This section looks for the strain along [1-100] under uniaxial stress that gives AlGaInSb3 (P3m1) a volume per atom of 30.95 Å³, allowing a tolerance of 0.02 Å³. The calculations were carried out with PBEsol in the unnamed code. In practice, runs were possible at the following settings and no others: 0, +0.75, +1.5 and +2.25 %.

At +0.75 %, the first calculation gives 30.84 Å³. It is known that stretching a crystal usually gives it more volume. As the result up to this point was too low, this pointed towards +2.25 %, which gave 31.06 Å³. The last two runs, joined by a straight line, point to about +1.50 %. At +1.5 %, the closest setting to that, the value is 30.95 Å³. The result is within the tolerance of the target, so the search finished after three runs.